The question addressed was at what strain along [11-20] under uniaxial stress the uniaxial stress of KAsF6 (R-3) would be 0.262 GPa, with a tolerance of 0.040 GPa. It was answered by a series of PBE calculations in CP2K. The calculations were restricted to -3, -1.5, +1.5 and +3 %, and no other settings were available.

The search began at −3 %, where the result was −0.333 GPa. The current value was too low, and because more stretching needs more tensile stress, the search turned to the side this implied. At +1.5 % the result was 0.262 GPa. As this was within the tolerance, the search stopped at that point.